Here the target is a static permittivity of 43.37 for ScAl3N4 (Pm-3m), within 0.50, and the quantity we vary is the strain along [110] under uniaxial stress. Calculations are done with PBEsol in VASP. Keep in mind that calculations are available only at 0, +1, +2 and +3 %, so the answer has to be one of these settings.

A first run at +1 % gives 35.53.

This is too low, and one run does not tell us which way to go. A second run at +3 % gives 43.32. The result lies within the tolerance, and we are done.